# Finding the right pressure for a chosen density in Zr3Fe4Sb2 (P-62m)

The aim is to find the pressure that gives Zr3Fe4Sb2 (P-62m) a density of 8.42 g/cm³, within 0.02 g/cm³. This is worked out with a series of calculations using PET-OMAD-S in UPET. Runs are possible at 0, 1.5, 3, 4.5 and 6 GPa, and at no other settings.

The first run, at 4.5 GPa, gives 8.58 g/cm³. With the current value too high, we can use a simple physical fact. Pressure raises the density. Following this, the search moves to 1.5 GPa and obtains 8.42 g/cm³. That is within the tolerance, so the search ends here after two runs.